The aim here is to find the biaxial strain in the (0001) plane at which the maximum zone-centre phonon frequency without LO shift of LiNbO2 (P6_3/mmc) reaches 692 cm⁻¹ within 1 cm⁻¹, using PBE calculations in VASP. Runs are available at -0.5, 0, +0.5 and +1 % and at no other settings, which means the setting in question can only be one of these.

At 0 %, the first value obtained is 686 cm⁻¹. This is too low, and since one run alone does not show which way to go, a second run is made at −0.5 %, giving 692 cm⁻¹. This satisfies the tolerance, and the search is complete.